Which of 11 crystals of four elements has a maximum zone-centre phonon frequency without LO shift of 245 cm⁻¹, within 30 cm⁻¹? We calculate the maximum zone-centre phonon frequency without LO shift one candidate at a time with MACE-MPA-0 in MACE 0.3.16. Here is the volume per atom of each candidate, as found in earlier calculations.

| candidate | volume per atom (Å³) |
|---|---|
| Ba2Sn2SO5 (Pmmm) | 16.72 |
| NaNdBiI (P4/mmm) | 34.79 |
| K2NbRuO6 (Fm-3m) | 12.79 |
| KLiNb2Se6 (R32) | 25.09 |
| CoPdRu2Si8 (P4mm) | 14.72 |
| Hf5NbC2N4 (P-3m1) | 11.74 |
| ZrGe3Sn2O9 (Cmmm) | 14.07 |
| TiCdH2O4 (Pm) | 9.99 |
| La2YSc3O9 (P3m1) | 13.39 |
| ScTi2FeO6 (R3) | 11.10 |
| AuPdPtSn (F-43m) | 17.57 |

Earlier results for crystals of four elements show that those with a larger volume per atom mostly have a lower maximum zone-centre phonon frequency without LO shift. We use this to guide the choice.

We start with Ba2Sn2SO5, whose maximum zone-centre phonon frequency without LO shift comes out as 555 cm⁻¹. Since the result is above the target, we pick a crystal with a larger volume per atom, namely KLiNb2Se6 (25.09 Å³). It gives 238 cm⁻¹. That meets the target of 245 cm⁻¹, and this crystal is the one we were after.